## The density of states near the Fermi level across crystals that contain nitrogen and the search for a chosen value

Which of 11 crystals that contain nitrogen reaches a density of states near the Fermi level of 0.33 states/eV per atom, within 0.01 states/eV per atom? To answer this, the density of states near the Fermi level is calculated with optB88-vdW in Quantum ESPRESSO, one candidate after another. Structural relaxation had been performed earlier with PBEsol, and the resulting crystal structures were used as they were. The table below lists the candidates together with their mean atomic mass, which is already known.

```
candidate         mean atomic mass (u)
Zr3TiN4 (R-3m)                   47.20
Zr2HfTiN2 (Amm2)                 72.80
Zr2Mo3N5 (P-6m2)                 54.03
Zr2TiN3 (Immm)                   45.39
Nb2Mo3N5 (P-6m2)                 54.37
Hf2Nb2N3 (R3m)                   83.54
Zr2HfN3 (Immm)                   67.16
W2Mo3N5 (P-6m2)                  72.56
Ta2Nb2VN5 (C2/m)                 66.87
Zr2HfRuN2 (Amm2)                 81.67
Zr2Hf2N3 (R3m)                   83.06
```

Earlier results for crystals that contain nitrogen show that those with a higher mean atomic mass mostly have a higher density of states near the Fermi level, and this trend guides the choice of candidates.

For the first candidate, Ta2Nb2VN5, the result is 0.47 states/eV per atom. Because the value exceeds the target, Zr3TiN4 is tried next, since its mean atomic mass of 47.20 u is lower. It returns 0.33 states/eV per atom. With this result, the crystal in question is identified as the one that was sought, after two runs in total.